This search targets a band gap of 2.56 eV, within 0.01 eV, for Si3Ge3N8 (C2). The variable is the biaxial strain in the (010) plane, and PBE calculations in CP2K supply each value. Runs are available at 0, +0.75, +1.5 and +2.25 % and at no other settings.

We begin at +2.25 % and obtain 2.38 eV. With the first run at the edge of the range and its value too low, every remaining candidate lies on one side. The search turns to +1.5 % and obtains 2.48 eV. A linear estimate places the target at about +0.90 %. Taking the nearest available setting, +0.75 %, we obtain 2.56 eV. With this result inside the tolerance, the search concludes.

The next table sets out each of these runs in the order in which they were performed.

```
strain (%)  band gap (eV)
2.25                 2.38
1.5                  2.48
0.75                 2.56
```